Using PBE+D3(BJ) in VASP 6.6.1, we determine at which share of Cl replaced by Br the lattice parameter b of BeCl2 (Ibam) comes to 10.430 Å, within 0.030 Å. For this question, results exist at 0, 25, 50, 75 and 100 % only.

Run one is made at 0 %. It gives 9.826 Å.

Run one used an extreme setting and fell short of the target. With only one direction left to try, 50 % came next and gave 10.120 Å.

Since the last step helped but fell short, we move further, to 75 %, where the value is 10.350 Å.

The value came closer to the target but did not reach it, so the next run is at 100 %, further along. The result is 10.423 Å.

That result is close enough to the target of 10.430 Å, and no further runs are needed.